Calculations with r2SCAN in the unnamed plane-wave code were used to find the share of P replaced by Te at which the lattice parameter b of RuPSe (P2_1/c) came to 5.986 Å, to within 0.004 Å. Runs were available for 0, 8.33, 12.5 and 25 %, and only for these.

The first run, at 0 %, gave 5.949 Å. With the first run at the end of the range and its value too low, only one direction was left to search. The run at 12.5 % followed and returned 5.987 Å.

The result lay within the tolerance of the target, so no further runs were made. Interpolated between the runs, exactly 5.986 Å would have been reached at about 12.17 %.